**Finding the pressure at which CoMo2 (fluorite) reaches a target lattice parameter a**

Goal: find the pressure that gives CoMo2 (fluorite) a lattice parameter a of 5.5565 Å, to within 0.0060 Å. Method: PET-OMAD-S in UPET. The setting is limited to a fixed set. It can take 0, 4, 8 and 16 GPa, and nothing in between.

We start at 0 GPa. The result is 5.6790 Å. So far the value is too high. Physics helps here: pressure usually shortens the lattice parameters. The next run therefore uses 8 GPa and gives 5.6072 Å.

The linear estimate from the last two runs is about 13.6 GPa. We take 16 GPa, the closest available setting. The result is 5.5568 Å. This is within the tolerance. The search ends after three runs.

All runs so far are collected in the table below, in order.

| pressure (GPa) | a (Å) |
|---|---|
| 0 | 5.6790 |
| 8 | 5.6072 |
| 16 | 5.5568 |